For CdGeN2 (P3m1), at which thickness of a film with (11-20) faces does the electron affinity come to 5.12 eV within 0.01 eV? This is settled by PBEsol calculations in VASP 6.6.1. Only 4.9, 6.6, 8.2 and 9.8 Å are on offer as run settings.

The first run, at 8.2 Å, gives 4.96 eV.

Too low so far. A second run at 9.8 Å is needed to see which way to move. Result: 4.89 eV.

The change was in the wrong direction, so 4.9 Å, on the opposite side, is tried next. It gives 5.12 eV.

Inside the tolerance, so no further runs are needed. Three runs in all.